The aim of this search is to find the biaxial strain in the (100) plane at which the minimum direct gap of W4TeSe6S (Cm) reaches 1.184 eV, within 0.005 eV. Each run is a rev-vdW-DF2 calculation in Quantum ESPRESSO. The set of settings for which runs can be carried out is fixed to -2.25, -1.5, -0.75 and 0 %.

Starting at -2.25 %, the calculation returns 1.102 eV. Because the first run was made at an extreme setting and came out too low, every remaining choice lies on one side of it. The workflow therefore moves to -0.75 %, and this run returns 1.173 eV. The last step went the right way but not far enough, so the next run is at 0 %, further on. It gives 1.200 eV. At this point the search stops with no match. The results for -0.75 % and 0 % enclose the target of 1.184 eV, but both lie outside the tolerance, and no setting exists between them. The closest result belongs to -0.75 %, which gives 1.173 eV. A straight line through the two results meets the target at about -0.44 %.